The task is to find, among 8 crystals that contain zinc, a crystal with a band gap on the k-point mesh of 0.6 eV, within 0.1 eV. Candidates are calculated one after another with PBE+U in VASP. A gap below 0.1 eV counts as zero. The formation energy of each candidate is known from earlier calculations and is listed in the following table.

```
candidate    structure  formation energy (eV/atom)
V2ZnCuO7            C2                      -1.986
ZnFeSi2O6         C2/c                      -2.616
ZnCoSbO4        P4_322                      -1.560
K3Mn2ZnF9       P4/mmm                      -2.963
Li3ZnNi4O8        R-3m                      -1.492
SrMnZnF7            C2                      -3.133
EuZn5Ga       P6_3/mmc                      -0.205
Zn7NiPb2O10       P3m1                      -1.510
```

Since earlier results for crystals that contain zinc show that a higher formation energy mostly comes with a smaller band gap on the k-point mesh, the candidates are chosen with this in mind.

1. Starting with Li3ZnNi4O8, the band gap on the k-point mesh is found to be 0.0 eV.
2. Too low. We move to a lower formation energy and take V2ZnCuO7, whose formation energy is -1.986 eV/atom. The result is 0.7 eV.

This crystal is therefore the one that was sought, and the search ends here.